At which shear strain between [110] and [001] does the minimum direct gap of MgO (rock salt) come to 7.030 eV, within 0.009 eV? I settle this with PBE0@PBE calculations in GPAW. I took the crystal structures from a previous relaxation with PBEsol. I can run the calculations only at the following settings: 0, +1.5, +3 and +4.5 %.

The first run, at 0 %, gives 7.147 eV. Because the starting setting was already at the edge of the range and its result was too high, the search can only move in one direction. I take +1.5 % and obtain 7.091 eV. A straight line through the last two runs reaches the target at about +3.1 %. The nearest available setting is +3 %, which gives 7.031 eV. With this the target is met, and I close the search after three runs.

All runs described so far are summarized below in the order in which I carried them out.

\begin{tabular}{lr}
\hline
strain (\%) & minimum direct gap (eV) \\
\hline
0 & 7.147 \\
1.5 & 7.091 \\
3 & 7.031 \\
\hline
\end{tabular}